# Biaxial strain in its plane needed for a target film height in ZnSnSe2 (single layer)

The question is which biaxial strain in its plane brings the film height of ZnSnSe2 (single layer) to 4.734 Å, within 0.010 Å. It is answered with r2SCAN in VASP 6.6.1. The data set covers 0, +1.2, +2.4 and +3.6 % and no other settings.

The search begins at +3.6 %, with a result of 4.696 Å.
At the end setting of the first run, the value was too low. So the search can only move one way. +2.4 % comes next, with a result of 4.759 Å.
No setting meets the target. +2.4 % and +3.6 % are neighbours, and the target of 4.734 Å lies between their results. Neither result is within the tolerance. The closest is +2.4 %, with 4.759 Å. A straight line between the two results reaches 4.734 Å at about +2.9 %.